Here we look for a strain along [010] under uniaxial stress that brings the mean nearest-neighbour distance of Si4Ge3C (Amm2) to 2.172 Å. The tolerance is 0.001 Å. The runs use PBEsol in GPAW 26.7.0. Keep the available settings in mind. They are -1.6, -0.8, 0, +0.8 and +1.6 %, and nothing in between.

The first run, at -0.8 %, gives 2.161 Å.

With the value too low, we look to what we know: stretching a crystal usually moves its atoms apart. This points to 0 %, which gives 2.165 Å.

A straight line through the last two runs reaches the target at about +1.40 %. The nearest available setting is +1.6 %. It gives 2.172 Å.

That is within the tolerance, so the search stops here.

The table below lists all of these runs, in the order they were made.

```
strain (%)  mean nearest-neighbour distance (Å)
-0.8                                      2.161
0                                         2.165
1.6                                       2.172
```